Our question concerns MgTe (wurtzite): which share of Te replaced by Se yields an electronic permittivity of 5.500 within 0.040? We proceed by running PBEsol calculations in VASP. Calculations are available only at 0, 16.7, 66.7, 83.3 and 100 %, so the answer has to be one of these settings.

The search opens with a run at 83.3 %, which gives 4.920.

We are below the target, but one result is not enough to fix the direction. A run at 16.7 % gives 5.486.

Since this is within the tolerance of the target value, the search is complete after two runs.